GeSnO4 (P2_1/c): mean nearest-neighbour distance controlled by biaxial strain in the (001) plane

This entry determines the biaxial strain in the (001) plane at which the mean nearest-neighbour distance of GeSnO4 (P2_1/c) reaches 1.9178 Å, within 0.0030 Å, using rigid-ion Morse calculations in LAMMPS 22 Jul 2025. Calculations are available only at the following settings: 0, +1, +2 and +3 %.

The search begins at 0 %, with a result of 1.9099 Å. The value so far is too low. Since stretching a crystal usually moves its atoms apart, the next setting is +2 %, on the side this points to. It gives 1.9279 Å. A straight line through the last two runs reaches the target at about +0.9 %. The nearest available setting is +1 %, which gives 1.9248 Å. The search ends without a match. The target of 1.9178 Å falls between the results for 0 % and +1 %, two neighbouring settings, and neither is within the tolerance. +1 % is closer, with 1.9248 Å, and a straight line between the results meets the target at about +0.5 %.

For reference, the runs appear here in the order in which they were made.

| strain (%) | mean nearest-neighbour distance (Å) |
|---|---|
| 0 | 1.9099 |
| 2 | 1.9279 |
| 1 | 1.9248 |